Among 13 crystals of space group P-3m1, one with a mean nearest-neighbour distance of 2.5742 Å, within 0.0300 Å, is sought. The mean nearest-neighbour distance is obtained with PET-OMAD-S in UPET, one candidate per run. Known values of mean atomic mass for all candidates are listed here.

```
candidate	mean atomic mass (u)
Ba2TiVS6	57
Al3Pt2	94
WMoC2	76
BaMg2Sb2	86
BaSrPt2As2	127
Ga3NiRu2	78
MgBe2P2	21
InAuPd2	131
Ge3SnSb4	103
Sc2AlNi3	49
CuPdSb2	103
SrMgCu2P2	50
TaMoC2	75
```

In earlier results for crystals of space group P-3m1, the mean atomic mass and the mean nearest-neighbour distance mostly rise together: a higher mean atomic mass comes with a larger mean nearest-neighbour distance. This is used to select candidates.

1. For the first candidate, SrMgCu2P2, the mean nearest-neighbour distance comes out as 2.5117 Å.
2. To bring the value up, Ba2TiVS6 is calculated next, with a higher mean atomic mass of 57 u. It yields 2.5598 Å.

With this result the target of 2.5742 Å is met, and the search stops after two runs.